Problem: at which thickness of a film with (110) faces does the mean nearest-neighbour distance of ZnBeTe2 (I-42d) reach 2.460 Å, within 0.003 Å? Calculations with r2SCAN in the unnamed plane-wave code answer this. The calculations are restricted to the settings 4.1, 6.2, 8.3 and 10.3 Å.

A first calculation at 4.1 Å returns 2.416 Å. The first run used a setting at one end of the range, and its value was too low. Only settings on one side remain, so the next run uses 8.3 Å. It gives 2.458 Å. The deviation from the target 2.460 Å is within the tolerance. The search ends here.